**AlGaCu6 (Pmm2): finding the pressure that gives a chosen lattice parameter b**

I looked for the pressure at which the lattice parameter b of AlGaCu6 (Pmm2) hits 5.006 Å (tolerance 0.009 Å), using PET-OMAD-S in UPET 0.3.1. Runs are only available at 0, 5, 10 and 15 GPa.

I started at 15 GPa and got 4.989 Å.

The value is too low, and since pressure usually shortens the lattice parameters, the next run uses 5 GPa. It gives 5.084 Å.

Since the target falls between 5 GPa and 15 GPa, I tried 10 GPa in between and got 5.033 Å.

10 GPa and 15 GPa sit next to each other and their results straddle 5.006 Å, but both fall outside the tolerance. The nearer one is 15 GPa, at 4.989 Å. A linear estimate between them gives roughly 13.1 GPa.